We search for the share of Ag replaced by Au at which the lattice parameter c of Ca3Ag3Sb2P (P-6) equals 4.3429 Å within 0.0060 Å, using PET-OMat-S in UPET. Runs can only be done at 0, 33.3, 66.7 and 100 %. Nothing in between is available.

A first run at 33.3 % gives a value of 4.3910 Å. This is too high, and a single run does not show which way to go. A second run at 0 % gives 4.4210 Å.

The linear estimate from the last two runs puts the target near 87 %. We run at 100 %, the closest setting, and obtain 4.2929 Å. Joining the last two results by a straight line gives about 61 % for the target. At 66.7 %, the nearest setting, the result is 4.3465 Å. This lies within the tolerance, and the search ends.